# Selection of crystals that contain lutetium by maximum zone-centre phonon frequency without LO shift

The aim was to find which of 12 crystals that contain lutetium had a maximum zone-centre phonon frequency without LO shift of 657 cm⁻¹, within 20 cm⁻¹. The maximum zone-centre phonon frequency without LO shift was calculated for one candidate at a time with SevenNet-l3i5+D3(BJ) in SevenNet 0.13.0. Before the search, the mean nearest-neighbour distance of each candidate was already known from earlier calculations:

| candidate | mean nearest-neighbour distance (Å) |
|---|---|
| La2Lu2N3F3 (Pm) | 2.292 |
| LaLuAl2O6 (R32) | 1.978 |
| LuScNi2Sb2 (R3m) | 2.626 |
| Lu2YTiO6 (R32) | 2.048 |
| LuNbO4 (P-4m2) | 2.092 |
| NdLu2YO6 (R32) | 2.187 |
| LuAlGa2S6 (R3) | 2.408 |
| La2LuAlO6 (P4/mmm) | 2.097 |
| LuTaO4 (P-4m2) | 2.090 |
| LuNbSi2O8 (I-4m2) | 1.718 |
| LuScF6 (P-3m1) | 2.145 |
| LaLuAl2O6 (P4/mmm) | 2.000 |

The choice of the next candidate was guided by earlier results for crystals that contain lutetium: in these, a larger mean nearest-neighbour distance was mostly found together with a lower maximum zone-centre phonon frequency without LO shift. The search began with LaLuAl2O6 (R32), whose maximum zone-centre phonon frequency without LO shift came out as 745 cm⁻¹. To bring the value down, a larger mean nearest-neighbour distance was needed. LuTaO4, with a mean nearest-neighbour distance of 2.090 Å, came next and gave 696 cm⁻¹. From the last two results, a straight line pointed to a mean nearest-neighbour distance of about 2.179 Å. The remaining crystal closest to this was NdLu2YO6, with 2.187 Å. Its result was 663 cm⁻¹. This crystal met the target of 657 cm⁻¹ and was therefore the one sought.